Targeting a prescribed mean nearest-neighbour distance of GaAl3N4 (Pm-3m) via the pressure

Calculations with PBEsol (VASP) are used to find the pressure that brings the mean nearest-neighbour distance of GaAl3N4 (Pm-3m) to 2.0248 Å, within 0.0010 Å. Calculations are available only at the following settings: 0, 3, 6, 9 and 12 GPa.

Starting at 0 GPa, the calculation returns 2.0474 Å. The current value is too high. Since pressure usually brings the atoms closer together, the next run uses 6 GPa and gives 2.0323 Å. A straight line through the last two runs reaches the target at about 9.0 GPa. The nearest available setting, 9 GPa, gives 2.0252 Å. With this result inside the tolerance, the search concludes after three runs.